### Hunting for a particular electron affinity among films that contain sulfur

We look for a crystal with an electron affinity of 3.8 eV, within 0.1 eV, among 14 films that contain sulfur, calculating one candidate after another with LDA in SIESTA 5.4.2. The crystal structures had already been relaxed with r2SCAN before these calculations were made. The band gap of every candidate is known from earlier calculations and is listed here.

| candidate | crystal structure | film | band gap (eV) |
|---|---|---|---|
| MgCd4Te4S(010) | Cm | 9.1 Å | 1.68 |
| ZnCdSeS(010) | Pmc2_1 | 21.1 Å | 1.24 |
| Cd5Se2S3(100) | I-4m2 | 8.4 Å | 1.52 |
| Mg3HgSe2S2(11-20) | P3m1 | 6.2 Å | 2.20 |
| Mg2SeS(110) | P4/mmm | 10.6 Å | 2.30 |
| Li3AlGa2Se3S3(010) | Cm | 5.5 Å | 1.46 |
| Ag2SO4(010) | Fddd | 5.7 Å | 1.39 |
| Cd5HgS6(010) | Cm | 18.9 Å | 1.09 |
| Pb4TeSeS2(100) | C2/m | 7.0 Å | 0.42 |
| Sr2SeS(110) | P4/mmm | 12.4 Å | 2.47 |
| GeSnSeS(11-20) | R3m | 4.0 Å | 1.10 |
| Pb2TeS(11-20) | R-3m | 4.4 Å | 1.41 |
| Zr2HfS6(11-20) | P-3m1 | 9.4 Å | 0.15 |
| MgZn4S5(100) | Imm2 | 7.6 Å | 2.82 |

For films that contain sulfur, past results indicate that the band gap and the electron affinity tend to move in opposite directions. A larger band gap therefore points to a smaller electron affinity, which informs the next choice. For ZnCdSeS(010), the first crystal calculated, the electron affinity is 4.6 eV. To bring the value down, the next choice has a larger band gap: MgCd4Te4S(010), at 1.68 eV, giving 4.0 eV. Since the value is above the target, a crystal with a larger band gap comes next. Mg3HgSe2S2(11-20), whose band gap is 2.20 eV, yields 3.7 eV. This crystal is the one the search set out to find.